The share of Se replaced by S at which MgZnCd4Se6 (Pm) reaches the wanted effective hole mass

We looked for the share of Se replaced by S that brings the effective hole mass of MgZnCd4Se6 (Pm) to 0.41 mₑ, with a tolerance of 0.01 mₑ, using BLYP in SIESTA. The geometries were relaxed first, using LDA, and then kept fixed for these calculations. The calculations could be done at 0, 16.7, 50, 83.3 and 100 % only.

The run at 16.7 % comes out at 0.29 mₑ. The result is too low. With only one point the direction is unclear, so we checked 0 % as well: 0.28 mₑ. This moved away from the target, so the next run is on the other side, at 83.3 %: 0.41 mₑ. That is within the tolerance, so the search stops here.

All of the runs described so far are summarised in the table below, in the order in which they were made.

| share replaced (%) | hole mass (mₑ) |
|---|---|
| 16.7 | 0.29 |
| 0 | 0.28 |
| 83.3 | 0.41 |